We determine the share of I replaced by Br at which the formation energy of Cs4ZrHfI12 (R-3m) reaches -1.48 eV/atom within 0.02 eV/atom, using PBEsol calculations in GPAW 26.7.0. Calculations are available only at the following settings: 0, 33.3, 41.7, 91.7 and 100 %.

At 100 %, the initial calculation yields -1.85 eV/atom. An extreme setting was tried first. Its result was too low, which leaves only the settings on one side of it. Of these, 91.7 % is run next and gives -1.82 eV/atom. The step went the right way but fell short. A run further on, at 41.7 %, yields -1.63 eV/atom. Taking the last two results as linear gives about 2.2 % for the target. The nearest available setting is 0 %, with -1.49 eV/atom. As this is within tolerance of the target value, no further runs are needed.